**Searching among crystals of space group R-3m that contain boron for a chosen elastic constant C13**

We want a crystal with an elastic constant C13 of 22.3 GPa, to within 5.0 GPa, from a list of 8 crystals of space group R-3m that contain boron. The calculations, with PET-OMat-S in UPET 0.3.1, go one candidate at a time.

The table below gives the formation energy for each candidate, taken from earlier calculations.

```
candidate  formation energy (eV/atom)
ScBN2                           -0.29
Zr2BC                           -0.66
GeB4                             0.32
Al8Si5B                          0.26
Al8Ge5B                          0.20
TaB2                            -0.60
Ta2Nb2WB5                       -0.55
TaVB2                           -0.51
```

In earlier results for crystals of space group R-3m that contain boron, the formation energy and the elastic constant C13 have mostly moved in opposite directions, so that a higher formation energy meant a lower elastic constant C13. The search follows this trend.

1. Starting with Zr2BC, we find an elastic constant C13 of 124.0 GPa.
2. To bring the value down toward the target, we take Al8Ge5B, with a higher formation energy of 0.20 eV/atom. Its result is 42.4 GPa.
3. Too high, so we move to a higher formation energy. The choice is GeB4, whose formation energy is 0.32 eV/atom, and its result is 22.2 GPa.

With this, the target of 22.3 GPa is met within the tolerance, and the search among the crystals is over.